Finding the strain along [001] under uniaxial stress at which LiMnPO4 (Pnma) reaches the wanted density

For LiMnPO4 (Pnma), the aim is to find the strain along [001] under uniaxial stress at which the density becomes 3.468 g/cm³, within 0.006 g/cm³. This was done with PBEsol, using VASP 6.6.1. Keep in mind that we can run it at -3, -1.5, 0, +1.5 and +3 %, and at no other setting.

I started at 0 %, which gave 3.497 g/cm³. The value so far is too high. Since stretching a crystal usually lowers its density, the next setting belongs on the side that corrects this, so I tried +1.5 %, which gives 3.469 g/cm³. That meets the target within the tolerance, so there was no need to go further. In all, the search used two runs.